Finding the strain along [001] under uniaxial stress that gives Cs2PtCl6 (Fm-3m) the right volume per atom

Calculations with SevenNet-l3i5 in SevenNet 0.13.0 are used to track down the strain along [001] under uniaxial stress at which the volume per atom of Cs2PtCl6 (Fm-3m) comes to 32.67 Å³, allowing a margin of 0.02 Å³. Because runs can only be performed at -1.5, -0.75, 0, +0.75 and +1.5 %, the question comes down to choosing among these settings.

At 0 %, the opening run comes out at 32.62 Å³. So far the result is too low. Physics offers a guide here: stretching a crystal usually gives it more volume. Following that hint, the next run uses +1.5 % and yields 32.79 Å³. A straight line through the last two runs reaches the target at about +0.44 %. The nearest available setting is +0.75 %, which gives 32.70 Å³. No available setting delivers the target of 32.67 Å³ within the tolerance. It lies between the results of the neighbouring settings 0 % and +0.75 %, of which +0.75 % is closer at 32.70 Å³. Drawing a straight line between those two results suggests the target would be met at around +0.47 %.

For reference, all of these runs are collected here in the sequence in which they were made.

| strain (%) | volume per atom (Å³) |
|---|---|
| 0 | 32.62 |
| 1.5 | 32.79 |
| 0.75 | 32.70 |